### Worked example: the strain along [010] under uniaxial stress at which RuAs2 (Pnnm) reaches a given transverse strain

At what strain along [010] under uniaxial stress does the transverse strain of RuAs2 (Pnnm) reach -0.13 %, to within 0.03 %? We answer this with calculations using PBE+SOC in the unnamed plane-wave code. We are restricted to the settings -1.5, -0.75, +0.75 and +1.5 %, since runs are possible at these and at no others.

Starting at -1.5 %, the result is 0.28 %. It is known that a crystal that is stretched in one direction usually shrinks across it. With the present result too high, that points us towards -0.75 %, and the calculation there gives 0.14 %. A straight line through the last two runs reaches the target at about +0.70 %. The nearest available setting is +0.75 %, which gives -0.13 %. This lies within the tolerance, so we are finished after three runs.